The objective is to find, among 11 crystals of space group R-3m, a crystal whose effective hole mass is 0.9 mₑ within 0.1 mₑ. Each candidate is calculated separately with PBEsol in VASP 6.6.1. Values of the band gap from earlier calculations are available for all candidates and are tabulated below.

| candidate | band gap (eV) |
|---|---|
| Li6SeC | 0.316 |
| InBN2 | 0.439 |
| InAg7O4 | 0.336 |
| MgO | 4.035 |
| KLuS2 | 2.104 |
| LiAgH2 | 0.519 |
| LiBiTe2 | 1.030 |
| LiPt2S3 | 0.776 |
| Li4SeS | 2.827 |
| Ca4ZnO5 | 3.244 |
| Al4C3 | 1.239 |

For crystals of space group R-3m, earlier results indicate that the effective hole mass is mostly larger where the band gap is larger. This trend is used to select the next candidate.

The search begins with InBN2. Its effective hole mass is calculated as 0.5 mₑ. Since the result falls short of the target, the next candidate should have a larger band gap. This is KLuS2 (2.104 eV), which gives 0.5 mₑ. The result lies below the target, so MgO is taken next because of its larger band gap of 4.035 eV. It gives 1.5 mₑ. Using a linear estimate from the last two results, the target corresponds to a band gap of about 2.876 eV. Li4SeS is closest with 2.827 eV, and its calculation yields 0.6 mₑ. From a straight line through the previous two results, the target should lie at a band gap of about 3.230 eV. The nearest remaining crystal, Ca4ZnO5 at 3.244 eV, gives 0.9 mₑ. This is the crystal that was sought, and the search ends.